### Adjustment of the pressure to reach a chosen density for Zr2TaNbO8 (P-4m2)

This workflow searches for the pressure that brings the density of Zr2TaNbO8 (P-4m2) to 7.752 g/cm³ (tolerance 0.010 g/cm³). Each run is a PBEsol calculation in VASP. Calculations can be carried out only at 0, 2.5, 5 and 7.5 GPa, so any answer is restricted to these settings.

Starting at 7.5 GPa gives a value of 7.840 g/cm³. Because pressure raises the density and the current value is too high, the workflow selects 2.5 GPa as the next setting. It returns 7.665 g/cm³. The last two runs, joined by a straight line, point to about 5.0 GPa. Running at the nearest available setting, 5 GPa, gives 7.753 g/cm³. This lies within the tolerance, so the search ends.